Among 14 crystals of space group R3m, we seek one whose minimum direct gap is 3.1 eV, to within 0.1 eV. Each candidate is calculated in turn with optB88-vdW, using CP2K. It should be mentioned that the crystal structures had been relaxed with PBE before these values were calculated. For all candidates, the mean atomic mass is known in advance. The values are as follows.

| candidate | mean atomic mass (u) |
|---|---|
| InBN2 | 38.4 |
| Si4SnC5 | 29.1 |
| Si4GeC5 | 24.5 |
| InAlN2 | 42.5 |
| AlGa4As5 | 68.0 |
| Al3InAs4 | 61.9 |
| Al3InAs3P | 56.4 |
| Si13Ge | 31.3 |
| Al4GaSbAs4 | 59.9 |
| B2PN | 16.7 |
| BaTiO3 | 46.6 |
| Cu3AuSO | 72.6 |
| Al2GaB2N5 | 21.5 |
| YSc4Al2N7 | 30.1 |

Among crystals of space group R3m, a higher mean atomic mass has mostly gone together with a smaller minimum direct gap in earlier results. We use this tendency to choose among the candidates.

The first candidate is Al2GaB2N5. Its minimum direct gap comes out as 3.5 eV. As the result is too high, we proceed to Si4SnC5, whose mean atomic mass of 29.1 u is higher. The calculation gives 2.3 eV. Joining the last two results by a straight line, we expect the target at a mean atomic mass of roughly 24.0 u. Among the candidates left, Si4GeC5 (24.5 u) is nearest, and its result is 3.1 eV. This meets the requirement, and the search is complete after three runs.